Calculations with PET-MAD-S 1.6, run in UPET, are used to find the biaxial strain in the (001) plane that brings the volume per atom of Al3AsP2 (Imm2) to 21.78 Å³, allowing 0.03 Å³ either way. The choice is limited, as the calculations can be carried out only at 0, +0.8, +1.6 and +2.4 %.

The opening run is made at 0 % and returns 21.29 Å³. So far the value is too low. Since stretching a crystal usually gives it more volume, the next setting to try is +0.8 %, which gives 21.46 Å³.

If the last two results are joined by a straight line, the target lies at about +2.31 %. The nearest setting available, +2.4 %, gives 21.80 Å³. This falls within the tolerance of the target, and the search ends after three runs.